## Finding the biaxial strain in the (001) plane that gives LuNbSi2O8 (I-4m2) a target strain normal to the plane

The question here is at which biaxial strain in the (001) plane the strain normal to the plane of LuNbSi2O8 (I-4m2) reaches -1.09 %, within 0.10 %, and we answer it with PBEsol calculations in VASP 6.6.1. Runs are only possible at the following settings: -3, -1.5, +1.5 and +3 %.

The search begins at -3 %, where the value is 2.01 %. Our current value is too high. Physics points the way here: a crystal that is stretched in a plane usually gets thinner across it. Following that, we moved to +1.5 % and obtained -0.81 %. The value changed the right way but fell short, so we push on to +3 %, which yields -1.54 %. The search ends without a setting that meets the tolerance. The target of -1.09 % lies between the results for the neighbouring settings +1.5 % and +3 %, but neither comes close enough. The nearer of the two is +1.5 %, with -0.81 %, and a straight line between the two results reaches the target at about +2.1 %.